The question is at which biaxial strain in the (100) plane the maximum zone-centre phonon frequency without LO shift of In2AsP (P-4m2) reaches 320.50 cm⁻¹, within 1.00 cm⁻¹. Calculations with LDA in GPAW answer it. Runs are available only at -2, -1, 0, +1 and +2 %.

The first run, at 0 %, gives 305.90 cm⁻¹. The value is too low. The direction is not yet known. A second run at -1 % gives 313.57 cm⁻¹. A linear estimate from the last two runs puts the target near -1.9 %. The closest available setting is -2 %, which gives 320.29 cm⁻¹. This lies close enough to the target of 320.50 cm⁻¹. The search stops after three runs.